Question: at which strain along [1-100] under uniaxial stress does the uniaxial stress of MoC (WC type) reach 10.83 GPa, within 1.00 GPa? Answered with SCAN calculations in VASP 6.6.1. Calculations can be done at -2, -1, +1 and +2 % only.

The first run, at -2 %, gives -12.04 GPa.

The last result is too low, and more stretching needs more tensile stress. The next run therefore uses -1 % and gives -5.92 GPa.

The last two points put the target near +1.7 % on a straight line. Run at +2 %, the nearest available, gives 10.99 GPa.

This meets the target within the tolerance, and no further runs are needed.